Calculations with PBEsol in VASP 6.6.1 were used to find the pressure at which BeCdNCl (P3m1) has a lattice parameter a of 3.543 Å, within 0.020 Å. Runs can be performed at 0, 5, 10 and 20 GPa, and at no other setting.

At 20 GPa, the first calculation gave 3.319 Å. So far the result is too low. It is known that pressure usually shortens the lattice parameters. The search therefore moves to 5 GPa. There the value is 3.507 Å. Drawing a straight line through the last two results gives about 2.1 GPa for the target. The closest setting available, 0 GPa, gave 3.589 Å. No available setting meets the tolerance. The results for 0 GPa and 5 GPa, two adjacent settings, lie on either side of 3.543 Å. The better of these is 5 GPa, giving 3.507 Å. Interpolating linearly between them, the target would be reached at about 2.8 GPa.